Choice of the biaxial strain in the (0001) plane for a given volume per atom of In6As5N (P31m)

We search for the biaxial strain in the (0001) plane that brings the volume per atom of In6As5N (P31m) to 25.515 Å³ ± 0.080 Å³. All runs use LDA in CP2K. Only the settings -2.4, -1.2, 0, +1.2 and +2.4 % can be used.

The search begins at 0 %, which gives 25.041 Å³.
The current result is too low. It is known that stretching a crystal usually gives it more volume. This points to +1.2 %, which gives 25.466 Å³.
This value is within the tolerance of the target. The search took two runs in total.